We search 11 crystals that contain calcium for a crystal whose band gap is 1.2 eV to within 0.1 eV. Each candidate is calculated separately with LAK, using VASP 6.6.1. The structures were not relaxed with the method used for these calculations. They come from an earlier relaxation with r2SCAN.

We already have the mean atomic mass for each crystal, as follows.

| candidate | structure | mean atomic mass (u) |
|---|---|---|
| CaMgHN | I4_1md | 20 |
| CaIrO3 | Cmcm | 56 |
| CaMgHN | I-4m2 | 20 |
| Ca3HfTiO7 | I4mm | 38 |
| CaTiO3 | Pnma | 27 |
| CaSn3 | Cu3Au type | 99 |
| BaCaNb2O6 | Amm2 | 46 |
| CaH2CClO3 | C2/m | 17 |
| CaBi2 | Cmcm | 153 |
| SrCaTe2 | P4/mmm | 96 |
| SrCa3Zn2N4 | Amm2 | 39 |

Earlier results for crystals that contain calcium show that those with a higher mean atomic mass mostly have a smaller band gap, and we use this to guide the choice.

The search begins with CaMgHN (I-4m2), for which the band gap is 1.8 eV.

Because the last result is too high, the next choice is Ca3HfTiO7, a crystal with a higher mean atomic mass (38 u). It gives 2.3 eV.

Contrary to the rule of thumb, Ca3HfTiO7 takes us away from the target. More than the mean atomic mass is at play, so the search continues. Since the result is above the target, the next candidate should have a higher mean atomic mass. We choose CaIrO3 (56 u), which gives 0.0 eV.

We next take BaCaNb2O6, whose mean atomic mass of 46 u is closest to the linear estimate of 47 u from the last two results. It gives 0.0 eV.

This is too low, so we move to a crystal with a lower mean atomic mass: SrCa3Zn2N4, with 39 u. It gives 1.2 eV.

With this result inside the tolerance, the search stops here, after five runs.